Which of the crystals of three elements has the wanted band gap

One candidate at a time, AM05 calculations in SIESTA give the band gap of 15 crystals of three elements until one reaches 1.2 eV, within 0.2 eV.

The mean atomic mass is already known for every candidate:

```
candidate	structure	mean atomic mass (u)
AlBN2	Pmc2_1	16.5
LiNbO3	R3c	29.6
BaTiO3	Amm2	46.6
TaMoN2	P-3m1	76.2
Na2GeO3	Cmc2_1	27.8
PbSb2O6	P-31m	60.7
Sr3HfF10	Pmmm	45.1
LaAlO3	cubic perovskite	42.8
ZnSnO3	R-3	46.4
Hf3TiN4	Pmmm	79.9
NbPbS2	P6_3/mmc	91.1
Cu3SbSe4	I-42m	78.5
K4HgP2	R-3m	59.8
NiPtSi	half-Heusler	94.0
SiGe2Pb	Pmm2	95.1
```

Earlier results for crystals of three elements show that a higher mean atomic mass mostly goes with a smaller band gap. This guides the choice.

To begin, Na2GeO3 was calculated. It gives 3.0 eV. Above target, so K4HgP2 is chosen for its higher mean atomic mass of 59.8 u. It yields 1.1 eV. The search ends here, after two runs. This crystal is the one sought.